Calculations with HSE06 in the unnamed plane-wave code serve to determine the strain along [001] under uniaxial stress at which AlGaInSb3 (Cm) reaches a mean nearest-neighbour distance of 2.698 Å, within 0.001 Å. The accessible settings are limited to -3, -1.5, 0, +1.5 and +3 %, and no intermediate values can be run.

The first run, at 0 %, gives 2.688 Å. So far the result is too low, and stretching a crystal usually moves its atoms apart. This points to +3 % as the next setting, which yields 2.699 Å. This meets the target of 2.698 Å within the tolerance, and no further runs are needed after two runs.